Tuning the density of SiC3 (P-4m2) by biaxial strain in the (001) plane

At which biaxial strain in the (001) plane does the density of SiC3 (P-4m2) equal 3.20 g/cm³, within 0.01 g/cm³? TPSS calculations in VASP are used to answer this. Runs are available at 0, +1.5, +3 and +4.5 % and at no intermediate or further settings.

A first run at 0 % results in 3.30 g/cm³. The result so far is too high. Since stretching a crystal usually lowers its density, the next run used +1.5 %, which gave 3.22 g/cm³. Continuing in the same direction to +4.5 % gives 3.08 g/cm³, as the previous step was too short. The target falls between the values at +1.5 % and +4.5 %. The intermediate setting +3 % gives 3.15 g/cm³. Neither +1.5 % nor +3 % gives a result within the tolerance, although 3.20 g/cm³ lies between the two, and no setting lies between them. Of the two, +1.5 % is closer, with 3.22 g/cm³. A linear estimate puts the target at about +1.9 %.